For KIO3 (R3m), we look for the biaxial strain in the (10-10) plane that brings the minimum direct gap to 1.721 eV, within 0.006 eV. Each setting is calculated with PBE+D3, using PySCF 2.15.1. These values rest on structures relaxed earlier with PBEsol. Possible runs are restricted to the settings -0.8, 0, +0.8 and +1.6 %.

A first calculation at 0 % gives 1.688 eV. This is too low, and one run does not show which way to go, so a second run is made at +0.8 %. It gives 1.725 eV. That is close enough to the target 1.721 eV, and the search ends after two runs. For exactly 1.721 eV, interpolation between the runs suggests a setting of about +0.714 %.